Goal: among 9 films with (110) faces, find one with an ionisation energy of 5.650 eV (tolerance 0.100 eV). Each candidate is calculated separately in VASP at the r2SCAN+rVV10 level. All calculations start from structures relaxed with PBE. Listed here: band gap for every candidate, taken from earlier calculations.

```
candidate     crystal structure                             film  band gap (eV)
InN(110)            zinc blende                           14.3 Å          0.402
B7As2P5(110)                  –          11 Å, As at the surface          0.593
SiO2(110)                C222_1                           13.2 Å          2.072
Ge2N2O(110)                Imm2                           11.8 Å          2.062
AlP(110)            zinc blende                           15.6 Å          1.552
YScN2(110)               P4/mmm                            4.7 Å          0.804
Sn2H(110)                     –  9 Å, H-capped, H at the surface          0.618
BSb(110)            zinc blende                            9.3 Å          0.326
LuN(110)              rock salt                           10.1 Å          0.982
```

Guide for the choice: in earlier results for films with (110) faces, band gap and ionisation energy mostly rise together.

Run 1 is LuN(110). Result: 3.257 eV. The result is below target. Next comes SiO2(110), whose band gap is larger at 2.072 eV, and it gives 6.775 eV. On a linear estimate, the required band gap is about 1.723 eV. The nearest remaining crystal, AlP(110) with 1.552 eV, gives 6.008 eV. Search ends without a match. From the results so far and the rule guiding the search, the wanted crystal should have a band gap between 0.982 eV and 1.552 eV, but none of the untried candidates falls in that range. Closest result: AlP(110), with 6.008 eV. Total: three runs.